**Tuning the density of ScAl2GaN4 (Cm) by biaxial strain in the (010) plane**

Calculations with MACE-MPA-0 in MACE are used to determine the biaxial strain in the (010) plane at which ScAl2GaN4 (Cm) has a density of 3.85 g/cm³, within 0.01 g/cm³. Calculations are available only at 0, +0.8, +1.6 and +2.4 %, so the question can be answered only for these settings.

Starting at 0 %, the calculation returns 3.94 g/cm³. Given that stretching a crystal usually lowers its density, and that the present value is too high, the setting +0.8 % follows. Its result is 3.90 g/cm³.

From a straight line through the latest two points, the target is expected at about +1.80 %. The next run therefore uses +1.6 %, the closest available setting, and yields 3.85 g/cm³. With this value inside the tolerance, no further runs are needed.